Finding a crystal with a given surface energy among films that contain fluorine

We have 10 films that contain fluorine. We want one with a surface energy of 0.38 J/m², give or take 0.02 J/m². Each candidate is calculated separately with WC in SIESTA 5.4.2. Earlier calculations give the mean nearest-neighbour distance of each candidate. The table below lists these values.

```
candidate,crystal structure,film,mean nearest-neighbour distance (Å)
LiAgF2(100),Pmn2_1,9.4 Å,1.96
ZnF2(110),rutile,6.7 Å,1.97
BaF2(111),fluorite,10.9 Å,2.63
CaHgI2F2(11-20),R-3m,7.8 Å,2.45
ZnSnF6(10-10),R-3,7.6 Å,1.96
LuF3(11-20),P-3m1,3.9 Å,2.14
SrF2(111),fluorite,10.0 Å,2.48
Na2LiF3(10-10),P-3m1,5.5 Å,2.04
LaOF(11-20),R-3m,6.0 Å,2.39
Cs4PF(100),Pmn2_1,11.4 Å,2.90
```

Earlier results for films that contain fluorine show a trend. Those with a larger mean nearest-neighbour distance mostly have a lower surface energy. We use this to guide our choice.

The search starts at Cs4PF(100). There the surface energy is 0.26 J/m². The result is below what we want. We turn to BaF2(111), which has a smaller mean nearest-neighbour distance of 2.63 Å. Its calculation gives 0.37 J/m². Here we have found the crystal we were looking for. No more candidates need checking.